**Finding the share of In replaced by Ga that gives In4SbP3 (P-43m) a target shear modulus**

For In4SbP3 (P-43m) we ask which share of In replaced by Ga gives a shear modulus of 36.95 GPa within 0.50 GPa. The answer comes from a series of PBE calculations carried out in VASP. We can only run the calculation at the following settings: 0, 25, 50 and 75 %.

Our first calculation is at 0 %. It gives 25.98 GPa.

With the first run at one end of the range giving too low a value, the search can only continue toward the other end. The next step is 25 %, which yields 28.91 GPa.

The linear estimate from the two latest results is about 94 %. The closest setting to that is 75 %, which gives 36.92 GPa.

The target is met at 75 %, where the result is 36.92 GPa. In all we needed three runs.